# A target band gap among crystals that contain phosphorus

I have 15 crystals that contain phosphorus to choose from and want one with a band gap of 0.730 eV, within 0.090 eV. The band gap is calculated with revPBE+D3(BJ) in CP2K, candidate by candidate. The geometries were fixed in advance by a relaxation with PBE, and these calculations used them as they were.

I do not need to calculate the mean atomic mass. It is known for all candidates and listed here.

| candidate | mean atomic mass (u) |
|---|---|
| Al5As2P3 (R3m) | 37.77 |
| Na5SrCaP3 (I-4m2) | 33.56 |
| AlGaIn2P4 (Cm) | 56.28 |
| Ga2In3As3P2 (R3m) | 77.06 |
| Ga2AsP (R3m) | 61.34 |
| Si3P4 (P6_3) | 29.74 |
| In2SbP (R-3m) | 95.59 |
| Al2GaIn2P5 (R3m) | 50.82 |
| AlPO4 (P3_121) | 20.33 |
| Ga5As2P3 (R3m) | 59.14 |
| Ga3InP4 (Cm) | 55.99 |
| In5AsP4 (I-4m2) | 77.29 |
| Si3P4 (I-43d) | 29.74 |
| AlP (wurtzite) | 28.98 |
| AlInAsP (Pmm2) | 61.92 |

Earlier results on crystals that contain phosphorus link a higher mean atomic mass to a smaller band gap in most cases, and I rely on that when picking candidates.

I begin the search with AlP and obtain a band gap of 2.167 eV.

Too high, so the next candidate should have a higher mean atomic mass. I pick Al2GaIn2P5, with 50.82 u, which gives 1.021 eV.

Fitting a straight line through the two latest results, I estimate a mean atomic mass of about 56.37 u. No remaining crystal is closer than AlGaIn2P4, with 56.28 u, which gives 1.028 eV.

With AlGaIn2P4 the value moved the wrong way, which shows that the mean atomic mass is not the only thing that matters. The search goes on. To bring the value down, I go to a crystal with a higher mean atomic mass: Ga2AsP (61.34 u). It gives 0.742 eV.

That matches the target of 0.730 eV, and I stop after four runs.